### Target band gap among crystals of space group P31m that contain selenium

Which of 10 crystals of space group P31m that contain selenium has a band gap of 0.98 eV, within 0.05 eV? The band gap is calculated with PBE+D3(BJ) in GPAW, one candidate at a time.

For each candidate, the mean nearest-neighbour distance from earlier calculations is as follows.

| candidate | mean nearest-neighbour distance (Å) |
|---|---|
| AlGa2In9Te3Se9 | 2.6364 |
| AlGa9In2Se3S9 | 2.3908 |
| Hf3SeS5 | 2.5512 |
| Al2Ga9InSe3S9 | 2.3806 |
| AlGa9In2Se12 | 2.4762 |
| Al2GaIn9Se12 | 2.6036 |
| AlGa2In9Se12 | 2.6044 |
| Hf3Te2SeS3 | 2.6270 |
| Ga6In6TeSe9S2 | 2.5533 |
| Al4Te2SeS | 2.4996 |

In earlier results for crystals of space group P31m that contain selenium, the band gap is mostly smaller where the mean nearest-neighbour distance is larger. Candidates are chosen accordingly.

Starting with Ga6In6TeSe9S2 gives 0.57 eV. To bring the value up, AlGa9In2Se12 with a smaller mean nearest-neighbour distance (2.4762 Å) is calculated next: 0.84 eV. Too low. Next is AlGa9In2Se3S9, whose mean nearest-neighbour distance is smaller at 2.3908 Å, giving 1.29 eV. Search ended without a match after three runs. From the results and the search rule, the wanted crystal should have a mean nearest-neighbour distance between 2.3908 Å and 2.4762 Å, but no untried candidate falls in that range. Closest result: AlGa9In2Se12, at 0.84 eV.